### Looking for a crystal with a chosen minimum direct gap among crystals that contain gallium

My aim was to find a crystal among 17 crystals that contain gallium with a minimum direct gap of 3.388 eV, allowing a deviation of 0.300 eV. Each candidate was calculated separately with PBE0 in VASP. The crystal structures used here had already been relaxed with PBE. The candidates and their known mean atomic mass are given in the following table.

| candidate | structure | mean atomic mass (u) |
|---|---|---|
| Ga2SbP | P-4m2 | 73.0 |
| Al3GaSe6 | R3 | 62.4 |
| Al3Ga2InN6 | P3m1 | 34.9 |
| ScAlGaInS6 | R3 | 44.9 |
| AlGaBN3 | P3m1 | 24.9 |
| Ga2InP3 | P3m1 | 57.9 |
| Ga3InAs4 | P-43m | 78.0 |
| ScGaCu2O4 | P-3m1 | 38.2 |
| GaIn2As3 | P6_3mc | 87.4 |
| Sc3GaO6 | R3 | 30.1 |
| Y3Sc4GaN8 | Pm | 39.3 |
| Al2Ga3N5 | I-4m2 | 33.3 |
| Li2Ga2SiGe3O12 | P1 | 29.6 |
| Sc2AlGaO6 | R3 | 28.3 |
| Ga2InSb3 | P3m1 | 103.3 |
| GaCuO2 | P6_3/mmc | 41.3 |
| Sc2GaN3 | I4/mmm | 33.6 |

Earlier results for crystals that contain gallium show that those with a higher mean atomic mass mostly have a smaller minimum direct gap. I used this to guide my choice. I started with Li2Ga2SiGe3O12, which gave 5.762 eV. This was too high, so I chose a crystal with a higher mean atomic mass next: Ga2InP3, whose mean atomic mass is 57.9 u. It gave 2.351 eV. Using the last two results for a linear estimate, I expected the target at a mean atomic mass of about 49.3 u. Among the remaining crystals, ScAlGaInS6 with 44.9 u was the nearest, and its result was 3.446 eV. This crystal matches the target of 3.388 eV within the tolerance, which ended my search.